### Volume per atom of crystals that contain barium: search for a set value

Task: among 12 crystals that contain barium, find one with a volume per atom of 33.26 Å³ (tolerance 0.80 Å³). Method: PBEsol, in Quantum ESPRESSO, one candidate per run. Each candidate, with its mean atomic mass, which is already known:

```
candidate                  mean atomic mass (u)
Ba2CaTi4PbO12 (I4mm)                       45.3
Ba2In2O5 (I4/mmm)                          64.9
BaZn2Si2 (I4/mmm)                          64.9
BaAl2B2O7 (R32)                            27.1
BaSrHfTiO6 (P4mm)                          54.7
BaBi3 (Cu3Au type)                        191.1
BaLiH3 (cubic perovskite)                  29.5
Ba2NbAlO6 (P4/mmm)                         49.1
Ba2SeS (P4/mmm)                            96.4
BaPO3 (P2_1/c)                             43.3
BaSrO2 (P-6m2)                             64.2
BaSrTiNbO6 (P4/mmm)                        46.2
```

The choice is guided by earlier results for crystals that contain barium, in which those with a higher mean atomic mass mostly also have a larger volume per atom.

First, BaSrTiNbO6. Result: 12.77 Å³.

The result falls short of the target. Next: BaBi3, whose mean atomic mass is higher (191.1 u). Result: 32.59 Å³.

The result matches the target 33.26 Å³, so this is the crystal looked for. The search stops after two runs.